**Which of the crystals that contain potassium has the wanted band gap**

Target: a band gap of 3.74 eV, within 0.20 eV. Candidates: 13 crystals that contain potassium. Each is calculated in turn with GLLB-SC in GPAW 26.7.0. The calculations use structures relaxed beforehand with PBEsol.

Candidates and their known mean atomic mass:

```
candidate          structure  mean atomic mass (u)
K2NbSbO6              P4/mmm                    39
KAgO                  I4/mmm                    54
K2VAgSe4                Fddd                    69
KAsF6                    R-3                    29
K2S             antifluorite                    37
K4ZnAs2                 R-3m                    53
KYSe2                   R-3m                    71
CsKAgBiBr6             F-43m                    97
KNaTe                   Pnma                    63
KTaO3       cubic perovskite                    54
K2AgSbCl6              Fm-3m                    52
K3Bi                P6_3/mmc                    82
KNaTa2O6                Amm2                    52
```

For crystals that contain potassium, earlier results indicate that the band gap is mostly smaller where the mean atomic mass is higher. The search uses this to decide which candidate to try. Starting with KNaTe gives a band gap of 4.58 eV. This is too high. The next candidate is KYSe2, whose mean atomic mass is higher, at 71 u. It gives 3.70 eV. KYSe2 gives 3.70 eV, which meets the target. Total: two runs.